We want the pressure at which the mean nearest-neighbour distance of BiFeO3 (R3c) comes to 2.022 Å, give or take 0.001 Å, and we are finding it with PBE in Quantum ESPRESSO. Runs are only possible at 0, 2, 4 and 8 GPa.

We started at 0 GPa and got 2.025 Å. Our current value is too high, and pressure usually brings the atoms closer together. That tells us which side to search, so the next setting was 4 GPa, giving 2.022 Å. With that inside the tolerance, we can stop. The search used two runs altogether.